Finding the pressure at which the volume per atom of Ti2TaNbN4 (P2/m) is 9.56 Å³, within 0.02 Å³, took several PET-OMAD-S calculations in UPET, which I describe below. Runs are possible only at 0, 4, 8 and 12 GPa, so that is the set of settings to choose from.

The first setting was 0 GPa, with a result of 9.92 Å³.

Since the value was too high and pressure lowers the volume per atom, the sensible next step was 8 GPa. It gave 9.63 Å³.

That step went the right way but not far enough, so I went further on to 12 GPa, which gave 9.52 Å³.

The search ended without a match. The target of 9.56 Å³ lies between the results for the neighbouring settings 8 GPa and 12 GPa, but neither comes within the tolerance. 12 GPa is the closer one, giving 9.52 Å³. Interpolating linearly between the two, the target would be reached at about 10.5 GPa.